For HfTiO4 (Cm), we search for the strain along [010] under uniaxial stress that gives a density of 5.96 g/cm³, within 0.01 g/cm³. Each run uses PBE in the unnamed code. We can run the calculations only at -2, -1, 0, +1 and +2 %.

At 0 %, the first calculation yields 5.91 g/cm³.

With the value too low, we turn to -2 %, because stretching a crystal usually lowers its density. This run gives 5.96 g/cm³. This lies within the tolerance, so the search stops here after two runs.